Picking a crystal by density from crystals of space group R-3m

Question: which of the 13 crystals of space group R-3m has a density of 7.736 g/cm³, within 0.200 g/cm³? I calculate the density with SevenNet-0 in SevenNet, one candidate at a time.

I already have the mean atomic mass for each of them:

```
candidate   mean atomic mass (u)
Co3Ir                       92.3
Si3Sn                       50.7
YbPbTe2                    158.9
Ti3Mo2                      67.1
Ba4CdHgSn2                 137.5
MgZnO2                      30.4
LiAgCl2                     46.4
Au2IO3                      94.8
Al2Ru5                      79.9
MgGeO2                      32.2
HgSbS2                      96.6
Na2Hf3Cl8                   66.5
Er2Al3Cu                    79.8
```

In earlier results for crystals of space group R-3m, mean atomic masses and densities mostly rise together, a higher mean atomic mass with a higher density. That guides which candidate I try. I start with LiAgCl2: 3.905 g/cm³. Too low. I switch to a higher mean atomic mass, choosing HgSbS2 at 96.6 u: 6.891 g/cm³. Since the value is too low, I pick Ba4CdHgSn2, whose mean atomic mass is higher at 137.5 u. Result: 5.943 g/cm³. For Ba4CdHgSn2 the value went the wrong way despite its mean atomic mass, so the rule of thumb does not hold every time. The search continues. Since the value is too low, I pick YbPbTe2, whose mean atomic mass is higher at 158.9 u. Result: 7.800 g/cm³. That is the one. I stop here.